The question is which of 9 films with (100) faces has an ionisation energy of 6.856 eV, within 0.090 eV. Candidates were calculated one after another with r2SCAN using GPAW.

The following table gives the band gap of the candidates, taken from earlier calculations.

```
candidate        crystal structure             film  band gap (eV)
In3SbAs2(100)                I-4m2            6.6 Å           0.49
HfTiO4(100)                  I-4m2            5.8 Å           2.99
Tl2CdGeTe4(100)              I-42m            4.2 Å           0.84
In3SbAsP(100)                 Imm2           10.9 Å           0.78
Pb4TeSeS2(100)                C2/m            7.0 Å           0.65
Si2Ge3Sn(100)                I-4m2  6.1 Å, H-capped           1.27
Al2O3(100)                    C2/m           11.5 Å           5.33
Al2GaAs3(100)                 Imm2           12.1 Å           1.37
RbO(100)                      Immm            6.2 Å           1.27
```

In the search, use was made of the tendency, seen in earlier results for films with (100) faces, of a larger band gap to go mostly with a higher ionisation energy. The first candidate is Al2GaAs3(100), whose ionisation energy was calculated as 5.487 eV. This result is too low, so a candidate with a larger band gap was taken next: HfTiO4(100), with a band gap of 2.99 eV. It gave 6.914 eV. The result matches the target of 6.856 eV, and the search among the crystals was ended.